Among 10 crystals of space group C2, which reaches a formation energy of -1.842 eV/atom to within 0.080 eV/atom? Calculations with GPAW at the PBE level, one crystal at a time, decide it. The table lists the volume per atom of each candidate, taken from earlier calculations.

```
candidate       volume per atom (Å³)
Sc2Ta2AlGa3Si4                16.628
ScTaGa2Si2                    16.655
NaLiGe2                       21.047
Zr3Hf3Si2O16                  10.878
Ta3NbGe2Se2                   17.750
Zn2Ge2AsP3                    21.237
Si2GeSnO8                     16.172
Si4GeSnO12                    14.227
In2CdTe2Se2                   33.584
TaNb3P4                       15.957
```

Among crystals of space group C2, a larger volume per atom has mostly gone with a higher formation energy in earlier results. The choice follows this.

The first candidate is Si4GeSnO12, with a formation energy of -2.263 eV/atom. Since the value is too low, we pick Sc2Ta2AlGa3Si4 with its larger volume per atom (16.628 Å³) and obtain -0.275 eV/atom. A straight line through the last two results puts the target at a volume per atom of about 14.735 Å³. Closest among those left is TaNb3P4 (15.957 Å³), which gives -1.028 eV/atom. No untried candidate has a volume per atom between 14.227 Å³ and 15.957 Å³, the range indicated by the results and the search rule. The search therefore ends after three runs without a match, with Si4GeSnO12 closest at -2.263 eV/atom.